To find a crystal with an elastic constant C11 of 265.9 GPa (within 9.0 GPa) among 14 crystals that contain iron, I ran PET-OMat-S calculations in UPET, one candidate after another.

Earlier calculations already give us the volume per atom for every candidate, listed here:

| candidate | structure | volume per atom (Å³) |
|---|---|---|
| Fe4C | Pm-3m | 10.644 |
| NaFeNiAs2 | I-4m2 | 17.502 |
| YFeTe3 | cubic perovskite | 27.489 |
| InFe3C | Pm-3m | 11.422 |
| AlFeAu2O4 | R-3m | 11.657 |
| MnFe3Pd4 | I4/mmm | 14.095 |
| ScFe2 | cubic Laves | 14.020 |
| ThFe2 | I4/mmm | 19.299 |
| FeCu5Sn6 | R-3 | 19.067 |
| MnGa2Fe | P4/mmm | 13.118 |
| ScFe2RuO6 | R3 | 11.021 |
| MnFeNi4Pt2 | P-4m2 | 12.517 |
| FeNi3PtIr3 | P-4m2 | 12.964 |
| Al2FeRuO6 | R3 | 9.874 |

Past results for crystals that contain iron show the volume per atom and elastic constant C11 moving in opposite directions for the most part, with a larger volume per atom generally meaning a lower elastic constant C11. That shaped the order of the search.

I started with NaFeNiAs2, which came out at 102.5 GPa.

Too low, so I moved to a crystal with a smaller volume per atom, namely Al2FeRuO6 (9.874 Å³), which gave 327.7 GPa.

A straight line through the last two results puts the target at a volume per atom of about 11.967 Å³. Of those left, AlFeAu2O4 comes nearest with 11.657 Å³, and it gave 268.0 GPa.

This crystal fits the target, so no further candidates needed checking.